Band gap of GaAlAs2 (R3m) as a function of pressure

This run series determines the pressure at which the band gap of GaAlAs2 (R3m) reaches 1.634 eV, within 0.010 eV. Each run is a GLLB-SC calculation in GPAW 26.7.0. The structures used here come from a prior relaxation with r2SCAN. Only the settings 0, 0.5, 1, 1.5 and 2 GPa are available for runs.

A first calculation is made at 0 GPa. It returns 1.554 eV. The first run used the setting at one end of the range, and its value is too low. Only settings on one side of it remain. The next run uses 1 GPa. It gives 1.651 eV. The results at 0 GPa and 1 GPa bracket the target. The next run therefore uses 0.5 GPa, which lies between them. It gives 1.602 eV. Between 0.5 GPa and 1 GPa there is no further setting to try. The target of 1.634 eV falls between their two results, but both miss the tolerance. The best available setting is 1 GPa, which gives 1.651 eV. A linear estimate puts the target at roughly 0.83 GPa.